A hunt through crystals with the wurtzite structure for a target band gap

Out of 12 crystals with the wurtzite structure, which one comes to a band gap of 5.16 eV, within 0.07 eV? We check the candidates one after another with PBE+D3 in GPAW 26.7.0.

We can start from earlier results, which give the following values of volume per atom for the candidates.

```
candidate,volume per atom (Å³)
ZnTe,28.30
CdO,16.65
InAs,28.70
ZnO,12.18
GaAs,23.49
ZnSe,22.65
CdS,24.98
AlAs,23.18
BN,5.91
CdTe,34.46
InSb,35.15
BiSb,41.37
```

Earlier results for crystals with the wurtzite structure offer a useful guide: those with a larger volume per atom mostly have a smaller band gap. First up is InSb, and its band gap is 0.00 eV. Since the value falls short, we look for a smaller volume per atom and choose BN, with 5.91 Å³. Its result is 5.20 eV. That matches the target of 5.16 eV, so this crystal is the one the search was after.